Screening of crystals of three elements for minimum direct gap

The task is to identify which of 14 crystals of three elements has a minimum direct gap of 2.79 eV, within 0.20 eV. The minimum direct gap is calculated for one candidate at a time with r2SCAN in the unnamed plane-wave code.

The table below lists the volume per atom of each candidate, as known from earlier calculations.

| candidate | structure | volume per atom (Å³) |
|---|---|---|
| K3Na3Bi2 | P-6m2 | 38.237 |
| Sr3BiAs | Pm-3m | 40.072 |
| Be4SeS3 | P-43m | 15.088 |
| SiGeO4 | P-3m1 | 18.689 |
| TiSi3O8 | P-4m2 | 18.582 |
| Ga7Sb4As3 | Cm | 26.113 |
| LaSbO4 | Pbcn | 15.102 |
| Al7GaAs8 | P-4m2 | 22.870 |
| Ba4CdO5 | I4/m | 19.503 |
| Si5SnC6 | P3m1 | 11.233 |
| Na4HgP2 | R-3m | 26.101 |
| SiGeO4 | I4_1md | 8.542 |
| Na2SO4 | Fddd | 12.484 |
| CsNaTe | P4/nmm | 44.075 |

Among crystals of three elements, a larger volume per atom has in earlier results mostly gone with a smaller minimum direct gap. The choice of candidates is guided accordingly.

The initial candidate is LaSbO4, which gives 3.85 eV.

With the result too high, a candidate with a larger volume per atom is selected, namely Al7GaAs8 at 22.870 Å³. It yields 1.80 eV.

From a straight line through the previous two results, the target should lie at a volume per atom of about 19.119 Å³. The nearest remaining crystal, Ba4CdO5 at 19.503 Å³, gives 2.67 eV.

This is the crystal that was sought, and the search ends.